**Screening crystals of two elements by Fermi velocity**

Here is the search for a Fermi velocity of 2.963 ×10⁵ m/s, within 0.200 ×10⁵ m/s, among 11 crystals of two elements. The Fermi velocity was calculated for one candidate at a time, with revPBE in GPAW. I should mention that the crystal structures were relaxed beforehand with r2SCAN, not with the method used here.

For guidance, the table below gives the known mean atomic mass of each candidate.

```
candidate,structure,mean atomic mass (u)
Ta3Ga,Cmmm,153
Mo2N,R-3m,69
Ti3Ga,P4/mmm,53
PdBi,CsCl type,158
V3Ga,Cmmm,56
NbMo,Cmme,94
PdBi,NiAs type,158
Ca2N,R-3m,31
TiMo,Cmme,72
Sr2N,R-3m,63
WMo,Cmme,140
```

Earlier results for crystals of two elements show that those with a higher mean atomic mass mostly have a higher Fermi velocity, and I used that to guide the choice.

The first candidate was PdBi (NiAs type), with a Fermi velocity of 8.522 ×10⁵ m/s.

With the result too high, I turned to Ti3Ga, which has a lower mean atomic mass (53 u), and obtained 2.515 ×10⁵ m/s.

A linear estimate from the last two points suggests a mean atomic mass of roughly 61 u. The closest remaining candidate is Sr2N at 63 u, which gave 4.719 ×10⁵ m/s.

Drawing a straight line through the two latest results gives about 55 u for the mean atomic mass. V3Ga, at 56 u, is the nearest of the remaining crystals, and its result was 2.982 ×10⁵ m/s.

So this is the crystal in question, and the search ended after four runs.